A worked example: share of Cd replaced by Zn and the volume per atom of Cd4Te2SeS (Cm)

For Cd4Te2SeS (Cm), we look for the share of Cd replaced by Zn that gives a volume per atom of 25.1 Å³ (within 0.3 Å³). Calculations with PBEsol in VASP 6.6.1 will tell us. We can only run the calculation at a fixed set of settings. These are 0, 12.5, 50, 87.5 and 100 %.

We start at 50 %. The result is 27.1 Å³.

The value is above the target. With a single point we cannot yet see the direction. We try 12.5 %. The result is 29.4 Å³.

From a straight line through the last two results, we expect the target near 83 %. The nearest setting on offer is 87.5 %. There we get 25.0 Å³.

That is within the tolerance, so the search ends.

Below, each run appears once, in the order in which it was made.

```
share replaced (%),volume per atom (Å³)
50,27.1
12.5,29.4
87.5,25.0
```